The task was to find which of 14 crystals that contain oxygen has a density of 6.00 g/cm³, within 0.20 g/cm³. The density was calculated for one candidate at a time with MACE-MPA-0+D3(BJ) in MACE.

The mean atomic mass of each candidate was already known and is listed below.

| candidate | structure | mean atomic mass (u) |
|---|---|---|
| SiGeO4 | F-43m | 27.45 |
| GaInO3 | Cmc2_1 | 46.51 |
| BaBiBrO2 | I4mm | 91.64 |
| SrCaHf2O6 | P4mm | 58.07 |
| Li4I2O | I4/mmm | 42.51 |
| Al2Si4O11 | P-1 | 20.13 |
| HfSiGe2O8 | P3m1 | 39.99 |
| GeSn3O8 | Cm | 46.40 |
| Ga2Ge4O11 | P-1 | 35.64 |
| KTaAlBiO6 | P4mm | 55.20 |
| NaLaSn2O6 | Fm-3m | 49.53 |
| CaTi2SnO6 | P4/mmm | 35.05 |
| YBiS2O | P4/nmm | 75.60 |
| BaSrSO | P4/mmm | 68.25 |

The candidates were ordered using a trend found in earlier results for crystals that contain oxygen: those with a higher mean atomic mass mostly had a higher density.

The initial candidate, CaTi2SnO6, yielded a density of 4.93 g/cm³. Since the value fell short of the target, GaInO3 was chosen for its higher mean atomic mass of 46.51 u. The result was 6.05 g/cm³. This crystal fulfilled the target, 6.00 g/cm³, and the search ended after two runs.